# Step by step: screening crystals of space group I4/mcm that contain boron for their volume per atom

Which of 17 crystals of space group I4/mcm that contain boron has a volume per atom of 11.42 Å³, within 0.20 Å³? We calculate the volume per atom with PBEsol in VASP, one candidate at a time.

Here is the mean atomic mass of each candidate, known before the search begins.

| candidate | mean atomic mass (u) |
|---|---|
| Ta5SiB2 | 119 |
| W5SiB2 | 121 |
| W2B | 126 |
| Fe2B | 41 |
| Mo2B | 68 |
| Cr2B | 38 |
| Nb5SiB2 | 64 |
| Pd2B | 75 |
| Co2B | 43 |
| Ta2B | 124 |
| V5PbB2 | 60 |
| Cr5SiB2 | 39 |
| Nb2B | 66 |
| Ni2B | 43 |
| Fe5SiB2 | 41 |
| V5SiB2 | 38 |
| Mn2B | 40 |

Among crystals of space group I4/mcm that contain boron, earlier results show that the volume per atom is mostly larger when the mean atomic mass is higher. This guides our choice of candidate.

Starting with Ta5SiB2, we get a volume per atom of 13.79 Å³.

The result is above the target. Following the rule of thumb, we move to a lower mean atomic mass and choose Pd2B (75 u), which gives 11.51 Å³.

This is within the tolerance of the target, so this crystal is the one we were looking for.